**Tuning the film height of BiSb3Te3Se3 (single layer) by strain along the line at right angles to a shortest lattice vector under uniaxial stress**

At which strain along the line at right angles to a shortest lattice vector under uniaxial stress does the film height of BiSb3Te3Se3 (single layer) come to 7.302 Å, to within 0.005 Å? Calculations with MACE-MPA-0+D3(BJ) in MACE 0.3.16 are used to find out. Runs are limited to 0, +1, +2 and +3 %.

The first run, at 0 %, gives 7.317 Å. Starting from an end setting gave a result that is too high. The search therefore proceeds in the one direction left open, to +2 %, where the result is 7.262 Å.

A straight line through the last two runs reaches the target at about +0.5 %. The nearest available setting is +1 %, which gives 7.290 Å. No setting satisfies the tolerance. The neighbouring settings 0 % and +1 % bracket the target of 7.302 Å, and of these +1 % comes closest, with 7.290 Å. Interpolating linearly between them places 7.302 Å at about +0.6 %.